Which of the 9 crystals that contain potassium reaches a formation energy of -0.860 eV/atom, within 0.080 eV/atom? To answer this, r2SCAN calculations in VASP are run for one candidate at a time.

The table below lists the mean nearest-neighbour distance for each candidate, taken from earlier calculations.

```
candidate          mean nearest-neighbour distance (Å)
K2NbSbO6 (Fm-3m)                                  2.16
K2GeBr6 (Fm-3m)                                   2.75
KIn2PC (P4mm)                                     2.50
K2ScAuCl6 (Fm-3m)                                 2.74
K5PS4Cl2 (Amm2)                                   2.66
KHf2BiO6 (P4/mmm)                                 2.20
KSn4P3O12 (R3c)                                   1.72
K2SnI6 (P2_1/c)                                   3.04
KZnBi (P4/nmm)                                    3.09
```

The choice draws on earlier results for crystals that contain potassium: those with a larger mean nearest-neighbour distance mostly show a higher formation energy.

The search opens with K2ScAuCl6, which gives -1.841 eV/atom.

The value lies below the target, so the search turns to a larger mean nearest-neighbour distance and takes KZnBi, at 3.09 Å. This gives -0.351 eV/atom.

Drawing a straight line through the two latest results gives a mean nearest-neighbour distance of about 2.97 Å. Among the remaining crystals, K2SnI6 (3.04 Å) is nearest, with a result of -1.150 eV/atom.

No remaining candidate has a mean nearest-neighbour distance between 3.04 Å and 3.09 Å, which is where the results so far and the guiding rule put the wanted crystal. The search therefore ends without finding it. The nearest value was -1.150 eV/atom, obtained for K2SnI6.